Among 17 crystals of space group P-4m2, a crystal with a heat capacity at 300 K of 23.97 J/(K·mol of atoms) (tolerance 0.40 J/(K·mol of atoms)) is sought. Candidates are calculated one after the other with PBEsol using Quantum ESPRESSO.

For each candidate, the volume per atom from earlier calculations is given in the table below.

```
candidate	volume per atom (Å³)
Zn2SO	15.10
Al2SbAs	25.90
In2SbAs	31.30
Mg2TeSe	29.56
AlBN2	8.07
GaBN2	8.37
InBN2	9.87
MgZnS2	20.77
CdHgS2	25.13
ZnBeS2	16.58
GeSiC2	11.08
HgCdTe2	34.56
TiAlN2	11.26
AlBAs2	18.04
Si7Ge	20.32
B2PN	8.61
B2SbP	14.44
```

For crystals of space group P-4m2, a higher heat capacity at 300 K has mostly been found together with a larger volume per atom in earlier results, and candidates are chosen on this basis. Starting with HgCdTe2, the result is 24.48 J/(K·mol of atoms). As the value lies above the target, In2SbAs is selected, having a smaller volume per atom of 31.30 Å³. It gives 24.07 J/(K·mol of atoms). The crystal looked for is thus identified, its result matching the target of 23.97 J/(K·mol of atoms).